**Finding the biaxial strain in the (001) plane at which SrCu2Sb2 (P4/nmm) reaches a chosen density**

The aim here is to find the biaxial strain in the (001) plane at which the density of SrCu2Sb2 (P4/nmm) reaches 6.770 g/cm³, within 0.007 g/cm³. This is done with calculations using r2SCAN in VASP 6.6.1. Calculations can only be carried out at the following settings: -1, -0.5, 0, +0.5 and +1 %.

Starting at +0.5 %, the calculated value is 6.742 g/cm³. The current result is too low. From physics it is known that stretching a crystal usually lowers its density. Following this, the next run used -0.5 % and gave 6.809 g/cm³. Following a straight line through the last two points, the target should be reached at about +0.08 %. At 0 %, the closest setting available, the result is 6.774 g/cm³. This meets the target of 6.770 g/cm³ within the tolerance, and the search ends.

For reference, the runs described so far are summarised below in the order in which they were done.

| strain (%) | density (g/cm³) |
|---|---|
| 0.5 | 6.742 |
| -0.5 | 6.809 |
| 0 | 6.774 |